The aim is to find the strain along [100] under uniaxial stress at which the band gap of AlGaIn4P6 (Cm) reaches 1.014 eV, within 0.004 eV. This is determined with PBEsol calculations in VASP. Runs are available at -3, -1.5, 0, +1.5 and +3 % and at no intermediate or further settings.

The first run, at 0 %, gives 0.963 eV. Because the value is too low and one point does not give the direction, the next run is at −3 %. The result is 1.012 eV. This is within the tolerance, so the search ends after two runs.